At which strain along [010] under uniaxial stress does MoGeO5 (Pmn2_1) have a volume per atom of 12.66 Å³? We accept a deviation of 0.02 Å³. The calculations use PET-OMat-S in UPET 0.3.1. The available settings are -1.5, 0, +1.5 and +3 %. No other values can be used.

At +3 %, the first run gives 12.91 Å³. The current value is too high. Because stretching a crystal usually gives it more volume, the next setting is +1.5 %. This run gives 12.79 Å³. A straight line through the last two runs reaches the target at about −0.1 %. The nearest available setting is 0 %. It gives 12.66 Å³. That meets the target of 12.66 Å³. No more runs are needed.